# Films with (11-20) faces that contain germanium screened for a given electron affinity

We searched 13 films with (11-20) faces that contain germanium for one with an electron affinity of 3.558 eV, within 0.050 eV, calculating the electron affinity of each candidate in turn with PBEsol in GPAW 26.7.0. The table below gives the band gap for each candidate, taken from calculations made earlier.

\begin{tabular}{lrrr}
\hline
candidate & crystal structure & film & band gap (eV) \\
\hline
GeSnPb3C3(11-20) & P3m1 & 7.9 Å & 0.370 \\
Si2Ge3C(11-20) & P3m1 & 3.7 Å & 0.460 \\
SiGe2Pb(11-20) & P3m1 & 4.2 Å & 0.368 \\
ZnGeN2(11-20) & P3m1 & 7.9 Å & 0.186 \\
BeGeAsP(11-20) & R3m & 7.5 Å & 0.259 \\
SiGe2Sn(11-20) & R3m & 8.2 Å, H-capped & 1.000 \\
Ge2TeS(11-20) & R3m & 8.0 Å & 0.708 \\
Ge3Pb2Te5(11-20) & – & 10 Å, Pb at the surface & 0.182 \\
GeSn(11-20) & P3m1 & 6.5 Å, H-capped & 0.892 \\
SiGeSn2(11-20) & P3m1 & 6.3 Å, H-capped & 1.605 \\
GeSnTeS(11-20) & R3m & 8.2 Å & 0.663 \\
SiGe3(11-20) & R3m & 9.9 Å, H-capped & 0.888 \\
Si3Ge2C(11-20) & P3m1 & 3.6 Å & 0.534 \\
\hline
\end{tabular}

Among films with (11-20) faces that contain germanium, earlier results indicated that the electron affinity was mostly smaller where the band gap was larger. The search was guided by this.

SiGeSn2(11-20) was taken first, and its electron affinity came out at 3.396 eV. With the result too low, we chose SiGe2Sn(11-20), whose band gap of 1.000 eV was smaller. Its calculation gave 3.521 eV. This was the crystal we had been looking for, and the search ended there.